Question: which of 11 crystals that contain tungsten reaches a longitudinal speed of sound of 6.675 km/s, within 0.080 km/s? Candidates are taken one by one and calculated with PBEsol in the unnamed code. For every candidate the mean atomic mass is known in advance. It is given in the table below.

```
candidate,mean atomic mass (u)
TaNbW2 (Cmm2),160.38
AlWSe4 (C2/m),87.78
TaAl10W (P312),52.88
Pd4W (I4/m),121.90
RuW (P4/mmm),142.45
Nb5Cr4W (P4/mmm),85.64
Ti5Ru4W (P4/mmm),82.75
W2PN3 (Cm),73.45
W5Ge3 (P6_3/mcm),142.14
TiTaW2 (P4/mmm),149.12
TaW2Mo (F-43m),161.15
```

The choice is guided by a trend seen earlier for crystals that contain tungsten. Those with a higher mean atomic mass mostly show a lower longitudinal speed of sound.

We start with RuW. Its longitudinal speed of sound comes out as 5.675 km/s. That is below the target, so the next candidate has a lower mean atomic mass: AlWSe4, at 87.78 u. It gives 4.044 km/s. Contrary to the rule of thumb, AlWSe4 lands further from the target. The mean atomic mass is clearly not all that counts. We continue. Since the value lies below the target, we take TaAl10W, whose mean atomic mass is lower at 52.88 u. Its result is 6.635 km/s. Since this lies within the tolerance, the search ends with this crystal.